At which biaxial strain in the (001) plane does the strain normal to the plane of InP (zinc blende) reach 1.66 %, within 0.20 %? We answer this with PBEsol calculations in VASP. The search is limited to -1.5, -0.75, +0.75 and +1.5 %. Runs at other settings are not possible.

First run: +0.75 %, giving -0.84 %. Because a crystal that is stretched in a plane usually gets thinner across it, a result that is too low calls for a move toward -0.75 %. That run gives 0.83 %. A straight line through the last two points gives about -1.50 %. The nearest available setting is -1.5 %. It yields 1.65 %. This lies within the tolerance of the target. The search took three runs.

The table below lists all runs in the order they were made.

```
strain (%)  normal strain (%)
0.75                    -0.84
-0.75                    0.83
-1.5                     1.65
```